**Screening crystals with the Heusler structure that contain nickel by lattice parameter a**

Which of 9 crystals with the Heusler structure that contain nickel has a lattice parameter a of 6.08 Å, within 0.01 Å? We calculated the lattice parameter a for one candidate at a time with HSE06 in the unnamed code.

Known values of the mean atomic mass for the candidates are as follows.

```
candidate  mean atomic mass (u)
Al2NiPt                   76.93
Al2NiRh                   53.89
Al2CoNi                   42.90
VAlNi2                    48.83
Al2NiCu                   44.05
NiPd2Sn                   97.56
TaAlNi2                   81.33
Al2NiAg                   55.13
HfAlNi2                   80.71
```

The choice is guided by earlier results for crystals with the Heusler structure that contain nickel: in these, a higher mean atomic mass usually comes with a larger lattice parameter a.

The first candidate is Al2CoNi, with a lattice parameter a of 5.75 Å. Below the target, hence a higher mean atomic mass: TaAlNi2, with 81.33 u, gives 5.93 Å. That is too low, so next is a crystal with a higher mean atomic mass: NiPd2Sn, at 97.56 u. It gives 6.21 Å. The search ends without a match. Judging by the results so far and the rule that guided the search, the crystal sought should have a mean atomic mass between 81.33 u and 97.56 u, but none of the untried candidates falls within that range. The closest result was that of NiPd2Sn, at 6.21 Å.